### Searching among crystals that contain cobalt for a chosen density of states near the Fermi level

Goal: find which of 11 crystals that contain cobalt has a density of states near the Fermi level of 0.608 states/eV per atom, within 0.030 states/eV per atom. We calculate the density of states near the Fermi level one candidate at a time with LDA in GPAW 26.7.0. Each candidate comes with a known mean atomic mass, as follows:

```json
[
  {"candidate": "CoRu (CsCl type)", "mean atomic mass (u)": 80.0},
  {"candidate": "Co2Pd (CdI2 type)", "mean atomic mass (u)": 74.8},
  {"candidate": "CoGeBi2O6 (R3)", "mean atomic mass (u)": 64.6},
  {"candidate": "Mg2Co3Ni3C2 (P4mm)", "mean atomic mass (u)": 42.6},
  {"candidate": "TiAl5Co (P4/mmm)", "mean atomic mass (u)": 34.5},
  {"candidate": "CoWAs (P4/nmm)", "mean atomic mass (u)": 105.9},
  {"candidate": "TiTaCo6 (P4/mmm)", "mean atomic mass (u)": 72.8},
  {"candidate": "Co2RuSi6 (P-3m1)", "mean atomic mass (u)": 43.0},
  {"candidate": "Zr3Co3Si2Ge (P-6)", "mean atomic mass (u)": 64.4},
  {"candidate": "Ti2Co (antifluorite)", "mean atomic mass (u)": 51.6},
  {"candidate": "Ba2FeCoO6 (Fm-3m)", "mean atomic mass (u)": 48.5}
]
```

Among crystals that contain cobalt, a higher mean atomic mass mostly goes with a higher density of states near the Fermi level, according to earlier results. The search uses this to pick candidates.

Starting candidate Zr3Co3Si2Ge. Result: 0.724 states/eV per atom. Too high. We pick Ti2Co with a lower mean atomic mass of 51.6 u and obtain 0.920 states/eV per atom. Ti2Co breaks the expected trend and moves the value away from the target. We note that the mean atomic mass is not everything and continue. We need a lower value and turn to TiAl5Co, with a lower mean atomic mass of 34.5 u. It returns 0.390 states/eV per atom. We fit a straight line to the last two results and find a mean atomic mass of about 41.5 u. Among the rest, Mg2Co3Ni3C2 (42.6 u) is nearest. It gives 0.621 states/eV per atom. This crystal is the one the search looks for, so it stops here.